For KAlTe2 (I4/mcm), the biaxial strain in the (001) plane is varied until the band gap comes within 0.005 eV of 3.044 eV. All runs use PBE0 in PySCF. Before these calculations, each structure had been relaxed with PBEsol. Calculations can be run at -2, -1, 0, +1 and +2 % and at no other settings.

The first calculation is done at −2 %. It gives 2.968 eV. The first run sat at the edge of the available settings. It came out too low. Settings on only one side are left to try. The run with −1 % gives 2.992 eV. A straight line through the last two runs reaches the target at about +1.2 %. The nearest available setting is +1 %. It gives 3.047 eV. The search ends here, after three runs. The result is within the tolerance.